# Search over strain along [001] under uniaxial stress for a prescribed band gap of MgGeO3 (C2/c)

The aim here is to find the strain along [001] under uniaxial stress for which MgGeO3 (C2/c) has a band gap of 2.446 eV, to within 0.007 eV. Calculations were carried out with VASP 6.6.1 at the PBEsol level. Runs are available at 0, +1.2, +2.4 and +3.6 % and at no other settings.

The first run, at 0 %, gives 2.588 eV.

Since the first run was made at an extreme setting and the value obtained was too high, the remaining settings all lie on one side. Of these, +2.4 % is the next, and it gives 2.496 eV.

From the last two runs, a linear estimate puts the target at approximately +3.7 %. At +3.6 %, the closest available setting, the value is 2.445 eV.

This meets the target within the tolerance, and the search is therefore complete.